This section determines the share of B replaced by Al for which GaBP2 (R3m) has a shear modulus of 51.39 GPa, with a tolerance of 1.00 GPa. The calculations were done with UPET 0.3.1 at the PET-OMAD-S level. Permitted settings for the runs: 0, 33.3, 66.7 and 100 %.

The first run, at 0 %, gives 65.88 GPa.

Run 1 was made at an extreme setting. Its result exceeds the target, which leaves the settings on one side as the only candidates. 66.7 % follows and yields 51.84 GPa.

The deviation from the target is within the tolerance, which ends the search.